## Search for a target maximum gap near the Fermi level among phosphorus-doped crystals

This record addresses the following question: which of 12 phosphorus-doped crystals has a maximum gap near the Fermi level of 1.19 eV, within 0.05 eV? The maximum gap near the Fermi level is calculated for one candidate at a time with r2SCAN+D3(BJ)-ATM in the unnamed code.

Values of distance to the site's neighbours from earlier calculations are available for all candidates and are shown here.

```
candidate  crystal structure                                                             defect  mean distance to neighbours (Å)
GeO2                    Pbcn                                          P-doped, cell of 24 atoms                           2.0444
LaCO                    C2/m                                          P-doped, cell of 24 atoms                           1.6173
MoSeS                    R3m  P-doped, −3% biaxial strain in the (0001) plane, cell of 36 atoms                           2.3849
GaAgSe2                I-42d                                          P-doped, cell of 32 atoms                           2.3596
W2SeS3                  P3m1                                          P-doped, cell of 24 atoms                           2.4188
Sb2Te2Se                R-3m                                          P-doped, cell of 35 atoms                           2.6139
GeBiTe3                P-31m                                          P-doped, cell of 30 atoms                           2.3043
SiC              zinc blende                                          P-doped, cell of 54 atoms                           1.8228
As2Te3                  R-3m                                          P-doped, cell of 35 atoms                           2.8274
LiNbO2              P6_3/mmc                                          P-doped, cell of 32 atoms                           2.3138
ZnGeO3                   R3c                                          P-doped, cell of 40 atoms                           2.1879
InSiTe3                P-31m                                          P-doped, cell of 30 atoms                           2.2159
```

Among phosphorus-doped crystals, a larger distance to the site's neighbours has mostly gone with a smaller maximum gap near the Fermi level in earlier results, and the search uses this as a guide.

The first calculation, for P-doped MoSeS, yields 0.97 eV. This result is too low. A crystal with a smaller distance to the site's neighbours is therefore next. This is P-doped InSiTe3, with a distance to the site's neighbours of 2.2159 Å. It gives 0.66 eV. Against the guiding tendency, the value for P-doped InSiTe3 is further from the target. The search continues, taking this into account, since the distance to the site's neighbours is not decisive on its own. Since the result is below target, P-doped SiC is chosen for its smaller distance to the site's neighbours of 1.8228 Å. It gives 1.66 eV. A linear estimate from the last two results places the target near a distance to the site's neighbours of 2.0076 Å. The closest remaining candidate is P-doped GeO2, at 2.0444 Å, which yields 1.19 eV. This crystal is the one that was sought, and the search ends here.